Matching a target effective electron mass among crystals of four elements

Among 11 crystals of four elements, one with an effective electron mass of 0.23 mₑ, within 0.03 mₑ, was sought. Candidates were calculated one after another with LDA, using Quantum ESPRESSO 7.5. Values of band gap from earlier calculations were available for all candidates and are given below.

| candidate | structure | band gap (eV) |
|---|---|---|
| Ba2CuBrO2 | R-3m | 2.208 |
| SrTi2PbO6 | Fm-3m | 1.920 |
| Sc2AlInN4 | R-3m | 1.289 |
| Sr2HfTiO6 | P4mm | 2.637 |
| BaSrZr2O6 | Pmm2 | 3.256 |
| Nb2Fe2SbAs | P-4m2 | 0.431 |
| SrZrTeO2 | P4/mmm | 1.512 |
| La2AlGaO6 | R-3 | 4.261 |
| ScGa2InO6 | P-3m1 | 2.367 |
| Ca2TiGeN4 | I-4 | 2.816 |
| Al2Ga3InN6 | Cm | 2.001 |

Earlier results for crystals of four elements showed that those with a larger band gap mostly had a larger effective electron mass, and this guided the choice of candidates.

ScGa2InO6 was calculated first. Its effective electron mass was 0.32 mₑ.

The result was too high, so a crystal with a smaller band gap was taken next: Al2Ga3InN6, whose band gap is 2.001 eV. It gave 0.22 mₑ.

This was the crystal sought, and the search ended after two runs.